The aim here is a density of 4.654 g/cm³ for Mg2Zn3CdSe6 (P3m1), accurate to 0.005 g/cm³, and the setting to vary is the biaxial strain in the (11-20) plane. All runs use PBEsol in VASP. The calculations are limited to a fixed set of settings, namely -1, -0.5, 0, +0.5 and +1 %, and no values in between are available.

A first run at 0 % yields 4.681 g/cm³.
The value so far is too high. Since stretching a crystal usually lowers its density, the next setting should lie on the side this indicates, and so we take +0.5 %, which gives 4.656 g/cm³.
This is within the tolerance, and the search is complete after two runs.